## Matching a wanted density in AlSb (zinc blende) by changing the strain along [001] under uniaxial stress

The task is to find the strain along [001] under uniaxial stress at which AlSb (zinc blende) has a density of 4.215 g/cm³, within 0.004 g/cm³. I use PBEsol calculations in Quantum ESPRESSO 7.5 for it. The available runs cover -3, -1.5, 0, +1.5 and +3 %, with nothing in between.

The first result, at -3 %, is 4.278 g/cm³.

So far the value comes out too high. I choose -1.5 % next because stretching a crystal usually lowers its density, and it gives 4.257 g/cm³.

The linear estimate from the last two runs puts the target at about +1.5 %. At +1.5 %, the closest setting I can use, the value is 4.214 g/cm³.

It falls within the tolerance, which ends the search after three runs.

I put all the runs described so far into the following table, in the order I made them.

```
strain (%)  density (g/cm³)
-3                    4.278
-1.5                  4.257
1.5                   4.214
```